The question is at which share of Ge replaced by Si the bulk modulus of Ge (diamond) reaches 87.43 GPa, within 0.70 GPa. I approached it with PBE calculations in VASP. No settings other than 0, 25, 62.5, 87.5 and 100 % can be used for the runs.

At 100 %, the calculation gives 88.99 GPa.

With the first run at the end of the available range giving a value that is too high, all remaining settings lie on one side of it. Of these, 62.5 % is tried next and gives 77.81 GPa.

Since the target is bracketed by 62.5 % and 100 %, I tried 87.5 %, which lies between them, and obtained 85.36 GPa.

Neither 87.5 % nor 100 % gives a result within the tolerance, although the target of 87.43 GPa lies between their results and the two are neighbouring settings. The search therefore ends with no match. The better of the two is 100 %, at 88.99 GPa, and a straight line between the results would meet the target near 95 %.